We seek the biaxial strain in the (001) plane at which the mean nearest-neighbour distance of Pt2Ru2Si3Ge (Pm) reaches 2.4518 Å within 0.0020 Å, using calculations with PBE in VASP 6.6.1. Runs exist for -3, -1.5, 0, +1.5 and +3 % and for no other setting.

The first run, at 0 %, gives 2.4400 Å.

The current value is too low, and stretching a crystal usually moves its atoms apart. Accordingly, +1.5 % is tried next and yields 2.4505 Å. The target of 2.4518 Å is thus met within tolerance, after two runs.